How a crystal with a target elastic constant C13 is picked out from crystals that contain antimony

Here it is shown how one of 8 crystals that contain antimony can be found with an elastic constant C13 within 1 GPa of 76 GPa. Each calculation is made with MACE-MPA-0+D3(BJ) in MACE 0.3.16 and covers a single candidate. For each candidate, the volume per atom has been calculated before. The values are as follows.

\begin{tabular}{lr}
\hline
candidate & volume per atom (Å³) \\
\hline
In2SbP (P-4m2) & 30.10 \\
ScSb3Te5S (R3m) & 29.16 \\
BiSbTeSe2 (R3m) & 29.08 \\
Ga4SbAsP2 (P-42m) & 22.76 \\
B6Sb5N (P31m) & 15.71 \\
GaBSbP (P3m1) & 19.25 \\
GaAlSb2 (P-4m2) & 28.80 \\
Sb4Te3S3 (R3m) & 27.54 \\
\hline
\end{tabular}

From earlier results it is known that, for crystals that contain antimony, the elastic constant C13 is mostly lower when the volume per atom is larger. This rule, which is limited to crystals that contain antimony, is followed here.

The search is started with GaAlSb2. Its elastic constant C13 comes out as 47 GPa. This result is too low, so a crystal with a smaller volume per atom is chosen next: Ga4SbAsP2, whose volume per atom is 22.76 Å³. It gives 57 GPa. A smaller volume per atom should bring the value up, so B6Sb5N is chosen, with 15.71 Å³. Its result is 76 GPa. The crystal that was sought has thus been found.